# A search among crystals that contain thallium for a prescribed effective hole mass

Using GPAW at the PBE level, we calculate the effective hole mass of 11 crystals that contain thallium one at a time until a value of 0.24 mₑ, within 0.03 mₑ, is found. All structures had been optimised with r2SCAN before the present calculations.

Earlier calculations provide the band gap for every candidate, as summarised in the following table.

```
candidate  structure  band gap (eV)
LiTlCl3        Fm-3m          0.831
Tl3AsSe3         R3m          0.731
TlCl       rock salt          2.438
TlCu2Br3        Cmcm          1.806
NaTlCl3        Fm-3m          0.839
CsTlCl3        Fm-3m          0.998
ScTlSe2         R-3m          0.579
ScAlTl2F8     I4/mmm          4.315
TlBr            Cmcm          2.077
Tl3AsSe2S         Cm          0.700
Tl3AsSeS2         Cm          0.996
```

Earlier results for crystals that contain thallium indicate that those with a larger band gap mostly also have a larger effective hole mass, and this trend guides the choice of candidates. The first candidate, Tl3AsSeS2, gives an effective hole mass of 0.70 mₑ. With the value too high, a smaller band gap is sought, and ScTlSe2 (0.579 eV) is selected. It returns 0.24 mₑ. As this matches the target within the tolerance, the crystal sought has been found and the search terminates.